Calculations with PET-OMat-S in UPET 0.3.1 are used to find, among 10 crystals that contain tungsten, one whose shear modulus equals 163.0 GPa within 2.0 GPa. One candidate is calculated at a time.

Earlier calculations give the following values of volume per atom for the candidates.

\begin{tabular}{lrr}
\hline
candidate & structure & volume per atom (Å³) \\
\hline
WMoN2 & Pmm2 & 10.264 \\
WMo8 & I4/mmm & 15.832 \\
WMo3 & P4/mmm & 15.883 \\
Zr2HfNbW4Si8 & Pm & 15.594 \\
Nb3VWC5 & R3m & 10.776 \\
WMo3O12 & P1 & 14.003 \\
NbWSi3Ge & P4mm & 14.634 \\
Pd7W & Fm-3m & 15.207 \\
CoIrW & Imma & 13.808 \\
NbW4 & I4/mmm & 16.544 \\
\hline
\end{tabular}

Among crystals that contain tungsten, a larger volume per atom has mostly gone with a lower shear modulus in earlier results, and the search uses this as a guide. Calculated first, NbWSi3Ge has a shear modulus of 127.8 GPa. Too low, so the search moves to a smaller volume per atom. CoIrW, with 13.808 Å³, gives 133.8 GPa. This result is too low. A crystal with a smaller volume per atom is therefore next. This is Nb3VWC5, with a volume per atom of 10.776 Å³. It gives 163.2 GPa. With this result the target of 163.0 GPa is met within the tolerance, and this crystal is therefore the answer.